A series of B3LYP calculations with the unnamed code was used to identify the biaxial strain in the (10-10) plane at which the minimum direct gap of AlGaCu2O4 (P-3m1) comes to 4.353 eV, within 0.002 eV. These calculations were performed on structures relaxed earlier with PBEsol. Calculations are available only at the following settings: 0, +1.2, +2.4 and +3.6 %.

The search started at 0 % with a result of 4.357 eV. The first run used the extreme setting and returned a value that was too high. This left settings on a single side of it, of which +1.2 % was tried next. The result was 4.352 eV. The tolerance is thus satisfied, and the search terminates after two runs.